With HSE06 in VASP, 13 crystals of four elements are calculated one at a time until a band gap within 0.1 eV of 3.6 eV is found. The table below lists the mean nearest-neighbour distance of each candidate, taken from earlier calculations.

| candidate | mean nearest-neighbour distance (Å) |
|---|---|
| Cd4Te2SeS (Cm) | 2.66 |
| ZrSnPb2O6 (P4/mmm) | 2.21 |
| YSc2InN4 (P4mm) | 2.24 |
| CdCu2SnS4 (I-4) | 2.37 |
| CuSiAsS (R3m) | 2.22 |
| GaInAsP (Pmm2) | 2.46 |
| Zn2AlCuTe4 (Aem2) | 2.60 |
| AlAgTeSe (I2_12_12_1) | 2.54 |
| Na4P3C4N (Amm2) | 1.84 |
| Cd4SiSnO8 (P2/m) | 2.03 |
| Li6PIO5 (F-43m) | 1.87 |
| SrCa2AsN (P4/mmm) | 2.61 |
| MgAg2SnSe4 (I-42m) | 2.58 |

The choice is guided by earlier results for crystals of four elements: in most of them, a larger mean nearest-neighbour distance is accompanied by a smaller band gap.

First to be calculated is Li6PIO5, with 6.9 eV. Too high. Moving to a larger mean nearest-neighbour distance, the search takes GaInAsP, whose mean nearest-neighbour distance is 2.46 Å, and obtains 1.1 eV. Linear estimate from the last two results: a mean nearest-neighbour distance of about 2.21 Å. The closest candidate left is ZrSnPb2O6, at 2.21 Å, which gives 3.6 eV. The crystal sought has thus been found, and the search is complete.